I ran PBEsol in VASP to find the biaxial strain in the (001) plane at which Zr3Hf5N8 (P2/m) reaches a density of 11.738 g/cm³. The tolerance was 0.020 g/cm³. At the moment the only settings I can compute are -2.25, -1.5, -0.75 and 0 %.

At 0 %, the first result is 11.530 g/cm³. The current value is too low. The relevant fact here is that stretching a crystal usually lowers its density. Following it, the next setting is -0.75 %. That run gives 11.631 g/cm³. A straight line through the last two runs reaches the target at about -1.54 %. The nearest available setting is -1.5 %, which gives 11.734 g/cm³. This is close enough to 11.738 g/cm³. The search ends after three runs.